This search looks for a crystal among 16 crystals of the CsCl type whose density comes to 3.92 g/cm³, to within 0.30 g/cm³. Each is calculated in turn with PBE in VASP 6.6.1.

The table lists the known mean atomic mass of each candidate.

| candidate | mean atomic mass (u) |
|---|---|
| InTe | 121.21 |
| ZrC | 51.62 |
| BiO | 112.49 |
| RbNa | 54.23 |
| RbSi | 56.78 |
| TiAl | 37.42 |
| BeS | 20.54 |
| ZnAs | 70.15 |
| VI | 88.92 |
| DyAl | 94.74 |
| SrSi | 57.85 |
| CdMo | 104.18 |
| ZnH | 33.19 |
| RbRe | 135.84 |
| IrP | 111.60 |
| SrO | 51.81 |

Guide for the selection: in earlier results for crystals of the CsCl type, mean atomic masses and densities mostly rise together. Run 1, CdMo: 9.72 g/cm³. The result is above target, so TiAl, with a lower mean atomic mass of 37.42 u, is next. It gives 3.84 g/cm³. Match found after two runs: this is the crystal that was sought.